### Screening crystals of three elements for a given density

The goal is a crystal with a density of 7.2 g/cm³. A deviation of up to 0.2 g/cm³ is accepted. There are 10 crystals of three elements to choose from. We calculate them one by one with PBE in VASP 6.6.1. The table below gives the known mean atomic mass of each candidate.

```
candidate                   mean atomic mass (u)
Zr2NbTe4 (I-42m)                           112.3
LuSi2Ge3 (P6/mmm)                           74.8
Tb3YPb (P-6m2)                             154.6
InPtCl3 (cubic perovskite)                  83.2
MgZn2O3 (Cmc2_1)                            33.8
CuAuS3 (cubic perovskite)                   71.3
KLiF2 (R-3m)                                21.0
BBiTe3 (P4/mmm)                            120.5
AlSiN (Pmmm)                                23.0
Al2BN (R-3m)                                19.7
```

Earlier results for crystals of three elements show that those with a higher mean atomic mass mostly have a higher density. This guides the choice of candidate. The search begins with BBiTe3, which gives a density of 6.6 g/cm³. Since the result is too low, Tb3YPb comes next. Its mean atomic mass of 154.6 u is higher. The calculation gives 7.2 g/cm³. The crystal matches the target within the tolerance. The search ends.